The band gap of Pb4TeSeS2 (P2/m) as a function of biaxial strain in the (001) plane: work so far

At which biaxial strain in the (001) plane does Pb4TeSeS2 (P2/m) reach a band gap of 0.497 eV, within 0.010 eV? We settle this with HSE06 calculations done in PySCF 2.15.1. Before these calculations, the structures had already been relaxed with PBE. Only the settings -1.5, -1, -0.5 and 0 % are available for runs.

At 0 %, the starting point, the result is 0.570 eV.

The first run already used the setting at the end of the range, and its value came out too high. Only settings on one side remain, so the next run used −0.5 %, which gave 0.503 eV.

The run at −0.5 %, giving 0.503 eV, meets the target of 0.497 eV. It took two runs.